## Setting the mean nearest-neighbour distance of CsCdF3 (cubic perovskite) by varying the biaxial strain in the (001) plane

Which biaxial strain in the (001) plane gives CsCdF3 (cubic perovskite) a mean nearest-neighbour distance of 2.3850 Å, allowing 0.0020 Å? The answer comes from calculations with PET-OMAD-S+D3(BJ), run in UPET. Runs can only be done at -2.4, -1.6, -0.8 and 0 %. Nothing in between is available.

At 0 %, the first calculation yields 2.3987 Å. The value so far is too high. Since stretching a crystal usually moves its atoms apart, the next run moves to -0.8 %, which gives 2.3854 Å. The target of 2.3850 Å is met within the tolerance, and the search finishes after two runs.